The aim is to identify one of 10 crystals of space group Cm that contain arsenic with a minimum direct gap of 1.0 eV, accurate to 0.1 eV, and HSE06@PBE calculations in GPAW 26.7.0 are carried out candidate by candidate. The crystal structures used here had previously been relaxed with LDA.

The following table records the mean atomic mass, already known for every candidate.

```
candidate     mean atomic mass (u)
AlGa2In2As5                   77.1
AlIn2As2P                     72.9
AlGa5AsP5                     50.4
AlIn3As4                      83.9
Al2In2As3P                    67.4
AlGa6InAs6P2                  67.0
GaAl3As4                      56.3
AlGa2InAs4                    72.6
Al3GaSbAs3                    62.1
AlGa4As5                      68.0
```

Since earlier results for crystals of space group Cm that contain arsenic show that those with a higher mean atomic mass mostly have a smaller minimum direct gap, the mean atomic mass of each candidate offered a guide to where its minimum direct gap would lie. Al2In2As3P is taken as the first candidate and yields 1.6 eV. The value lies above the target, which points to a candidate whose mean atomic mass is higher. For AlGa2In2As5, with 77.1 u, the result is 1.2 eV. A straight line through the last two points indicates a mean atomic mass of about 81.9 u, and AlIn3As4, whose mean atomic mass of 83.9 u is the nearest among the rest, returns 1.0 eV. The crystal thus satisfies the requirement, and the search concluded after three runs.